Using PBEsol in VASP, we searched for the pressure giving a lattice parameter a of 3.9330 Å for Al3As2P (P3m1), to within 0.0030 Å. The available runs covered 0, 1, 2, 3 and 4 GPa and no other settings.

The search began at 0 GPa, with a result of 3.9666 Å.

2 GPa came next and gave 3.9341 Å. It was chosen because the value had been too high and pressure usually shortens the lattice parameters.

This was within the tolerance, and the search ended after two runs.